**Finding the biaxial strain in the (001) plane that gives Re2MoSe4 (P1) a chosen strain normal to the plane**

What biaxial strain in the (001) plane brings the strain normal to the plane of Re2MoSe4 (P1) to −0.212 %? We accept anything within 0.020 % and find it with r2SCAN calculations in VASP. The settings we can run are -1.6, -0.8, +0.8 and +1.6 %, and those are the only ones available to us.

The first run is at +0.8 %, and it gives −0.105 %. The value so far is too high. We know that a crystal that is stretched in a plane usually gets thinner across it, so the next setting should be on the side this points to. That is +1.6 %, and it gives −0.204 %. That is within the tolerance of the target, so the search ends here.